The goal is to find the biaxial strain in the (001) plane that brings the band gap of BaSr3Si4N8 (Cm) to 2.57 eV, with a tolerance of 0.01 eV. Each run is a PBEsol calculation in VASP 6.6.1. You can only run the calculation at the following settings: -1.5, 0, +1.5 and +3 %.

The calculation at 0 % comes out at 2.65 eV.

We are above the target. To find out which direction helps, we run at -1.5 % as well, which gives 2.71 eV.

A linear estimate based on the last two runs points to about +2.0 %. We take the nearest available setting, +1.5 %, which gives 2.57 eV.

That is close enough to the target of 2.57 eV, and we stop after three runs.